Matching a prescribed Fermi velocity within a set of crystals that contain palladium

Aim: a crystal among 8 crystals that contain palladium with a Fermi velocity of 10.185 ×10⁵ m/s, within 0.200 ×10⁵ m/s. Method: optB86b-vdW in VASP 6.6.1, one candidate at a time. The crystal structures were relaxed beforehand with PBEsol.

The table lists the known mean atomic mass of each candidate.

```
candidate           mean atomic mass (u)
LaPd2Si (R-3m)                      95.0
TiPd (P2_1/m)                       77.1
PdSe (NiAs type)                    92.7
FePd (C2/m)                         81.1
PdSe (zinc blende)                  92.7
PdSe (rock salt)                    92.7
FePd3 (R-3m)                        93.8
InPd (CsCl type)                   110.6
```

Guide for the search: among crystals that contain palladium, earlier results show that a higher mean atomic mass mostly comes with a higher Fermi velocity.

Run 1: FePd3, with a Fermi velocity of 3.640 ×10⁵ m/s. With the result below the target, I go to a higher mean atomic mass and calculate InPd (110.6 u). It gives 10.203 ×10⁵ m/s. This is the crystal sought. The search is complete.